The target was an effective hole mass of 0.21 mₑ, within 0.03 mₑ. The candidates were 12 crystals that contain aluminium. I calculated one at a time, with r2SCAN in VASP.

From earlier calculations, the candidates have the following band gaps.

| candidate | band gap (eV) |
|---|---|
| YSc2AlN4 (R3m) | 0.6 |
| LiAlC (half-Heusler) | 1.2 |
| AlGa6Sb7 (Imm2) | 0.6 |
| YScAlInN4 (P2/m) | 1.9 |
| LaLuYAlO6 (R3) | 4.6 |
| ScAl2B5As8 (Cm) | 0.4 |
| AlCdSbS (R3m) | 0.6 |
| Al3B5N8 (Cm) | 3.8 |
| Al2BAsP2 (P3m1) | 0.9 |
| AlGaIn6S8 (Amm2) | 1.0 |
| YAl2N3 (C2/c) | 2.1 |
| AlTlAsP (R3m) | 0.5 |

I chose by band gap. In earlier results for crystals that contain aluminium, crystals with a larger band gap mostly have a larger effective hole mass. The first candidate was Al3B5N8. Its effective hole mass came out at 0.70 mₑ. That is too high, so I picked a crystal with a smaller band gap: YAl2N3, at 2.1 eV. It gave 0.54 mₑ. The value was too high, so the next candidate needed a smaller band gap. AlGaIn6S8 has 1.0 eV. Its result was 0.57 mₑ. AlGaIn6S8 went the wrong way, despite the rule of thumb. Band gap clearly isn't the whole story. The search continued. As the result is too high, a candidate with a smaller band gap is taken next. For ScAl2B5As8 (0.4 eV), the calculation gives 0.23 mₑ. That matches 0.21 mₑ within the tolerance. This is the one. It took four runs.